Calculations with CHGNet 0.3.0, run in the chgnet package, are used to locate the biaxial strain in the (111) plane at which the volume per atom of BN (zinc blende) comes to 5.937 Å³, with a tolerance of 0.020 Å³. Calculations are available at -1.5, 0, +1.5 and +3 % and at no other settings.

The search opens with a run at −1.5 %, which gives 5.818 Å³. The value so far is too low. Since stretching a crystal usually gives it more volume, the next setting is +1.5 %, which gives 6.068 Å³. The linear estimate from the last two runs is about −0.1 %, and the nearest available setting, 0 %, yields 5.941 Å³. Here the result agrees with the target of 5.937 Å³ to within the tolerance, and the search closes after three runs.